**Adjusting the share of Ga replaced by Al to reach a target density in Ga4In2As3P3 (Cm)**

Our goal is a density of 4.27 g/cm³ for Ga4In2As3P3 (Cm), within 0.05 g/cm³, and the setting we can change is the share of Ga replaced by Al. We find it by running r2SCAN calculations in VASP 6.6.1. To answer this, we work with a short list of settings: 0, 12.5, 62.5, 75 and 100 %. No other settings can be used for the runs.

The search starts at 0 %, where the result is 4.92 g/cm³. With 62.5 %, the next run gives 4.28 g/cm³. We chose this setting because the first run, made at one end of the range, gave a value that was too high, which leaves only the settings on one side. That result lies within the tolerance, and we can stop here. The search took two runs.